### Search over biaxial strain in the (11-20) plane for a target volume per atom in BaCd2P2 (P-3m1)

The aim is to determine the biaxial strain in the (11-20) plane for which BaCd2P2 (P-3m1) attains a volume per atom of 24.27 Å³, within a tolerance of 0.10 Å³. The calculations are carried out in UPET with PET-OMAD-S. Calculations are available only at the following settings: -3, -1.5, 0, +1.5 and +3 %.

The first run, at 0 %, gives 24.75 Å³. So far the result is too high. It is known that stretching a crystal usually gives it more volume. The search therefore moves to -1.5 %, which yields 24.25 Å³. This is close enough to the target of 24.27 Å³ to satisfy the tolerance. The search therefore ends, having required two runs. An interpolation between the calculated points places the exact value of 24.27 Å³ at roughly -1.44 %.